At which thickness of a film with (11-20) faces does Mg2ZnO3 (P-3m1) have an electron affinity of 2.962 eV, within 0.020 eV? To find out, we run r2SCAN calculations in the unnamed code at several settings. Here the available settings are 4.5, 6, 7.5 and 9 Å, and results exist for no others.

We begin at 6 Å and obtain 3.083 eV. This is too high, and with a single run it is not clear which way to go, so a second run is made at 4.5 Å. It gives 3.443 eV.

That step went the wrong way, so the next run is at 7.5 Å, in the opposite direction, and gives 3.047 eV. The last step went the right way but not far enough, so the next run is at 9 Å, further on. It gives 2.950 eV. This is within the tolerance, so the search ends here after four runs.

Taken together, the runs described so far are these, listed in the order in which they were performed:

| thickness (Å) | electron affinity (eV) |
|---|---|
| 6 | 3.083 |
| 4.5 | 3.443 |
| 7.5 | 3.047 |
| 9 | 2.950 |